The band gap of ZnSnO3 (C2/m) as a function of strain along [010] under uniaxial stress: work so far

We want to find the strain along [010] under uniaxial stress at which the band gap of ZnSnO3 (C2/m) comes to 0.693 eV, to within 0.004 eV, using PBE calculations in CP2K. Before these calculations, the structures had already been relaxed with PBEsol. We can run the calculation at 0, +1.2, +2.4 and +3.6 %, but not at settings between these values.

A first run at 0 % yields 0.754 eV.

The first run already used the setting at the end of the range, and its value came out too high. Only settings on one side remain, so the next run used +2.4 %, which gave 0.694 eV.

This lies close enough to the target value of 0.693 eV, so no further runs are needed.